I searched 13 crystals of space group Fm-3m for a shear modulus of 52 GPa, allowing 2 GPa either way, calculating one candidate at a time with PET-MAD-S 1.6 in UPET 0.3.1.

Each candidate's mean nearest-neighbour distance is known from earlier calculations and is given in the following table.

```
candidate   mean nearest-neighbour distance (Å)
K2MgZnF6                                  2.157
InAg7                                     2.940
Cs2NaScCl6                                2.763
Cs2NaAlCl6                                2.652
Mg2CuAuF6                                 2.109
Li3Zn                                     2.761
InCu7                                     2.618
Ba2LaTaO6                                 2.242
Cs2NaLaCl6                                2.960
K2PtCl6                                   2.586
Cs2NaYCl6                                 2.876
K2AgWI6                                   3.043
ZrZn3                                     2.748
```

Earlier results show that, among crystals of space group Fm-3m, a larger mean nearest-neighbour distance mostly goes with a lower shear modulus. This guided which candidate I tried next.

1. The search began with Cs2NaLaCl6, which gave a shear modulus of 10 GPa.
2. The value lies below the target, so I went on to Ba2LaTaO6, whose mean nearest-neighbour distance is smaller (2.242 Å). It gave 52 GPa.

That matches the target of 52 GPa within the tolerance, which makes this crystal the one sought. The search took two runs.